Finding the strain along [100] under uniaxial stress that gives Sc3Ta3Al2N2 (Amm2) a chosen density

Goal: a density of 8.24 g/cm³ for Sc3Ta3Al2N2 (Amm2), within 0.01 g/cm³, by choosing the strain along [100] under uniaxial stress. Method: PBEsol, run in Quantum ESPRESSO. Runs are available only at 0, +1, +2 and +3 %.

At +3 %, the first run yields 8.14 g/cm³. So far the value is too low. We know that stretching a crystal usually lowers its density. The search therefore moves to +2 %. The result is 8.17 g/cm³.

A linear estimate from the last two runs points to about -0.3 %. The closest setting we can use is 0 %. The result there is 8.24 g/cm³. This falls within the tolerance. No further runs are needed.

Below, each run appears once, in the order in which it was made.

```json
[
  {"strain (%)": 3, "density (g/cm³)": 8.14},
  {"strain (%)": 2, "density (g/cm³)": 8.17},
  {"strain (%)": 0, "density (g/cm³)": 8.24}
]
```